The task was to find the pressure that brought the density of GaInSb2 (R3m) to 6.125 g/cm³, within 0.020 g/cm³. Calculations were done with LDA in SIESTA. Only the settings 0, 1, 2 and 4 GPa were accessible to the calculations.

We started at 0 GPa, which gave 5.713 g/cm³. The value was too low. Since pressure raises the density, the next run used 2 GPa, which gave 5.927 g/cm³. From a straight line through the last two points, the target lay at about 3.9 GPa. The run at 4 GPa, the nearest setting, gave 6.116 g/cm³. This was within the tolerance, and the search ended after three runs.